The aim was to find the share of In replaced by Ga at which the maximum zone-centre vibration frequency of InTe (I4/mcm) reached 217 cm⁻¹, within 1 cm⁻¹. This was determined by calculations with PBE in VASP 6.6.1. Only the settings 0, 25, 50, 75 and 100 % were accessible to the calculations.

At 75 %, the initial calculation yielded 214 cm⁻¹.

Being too low, the result called for a second run, since one run alone did not indicate the direction. At 50 %, the value was 197 cm⁻¹.

As the last step led away from the target, the next calculation was carried out at 100 %, yielding 217 cm⁻¹.

As this was within the tolerance, the search stopped at that point.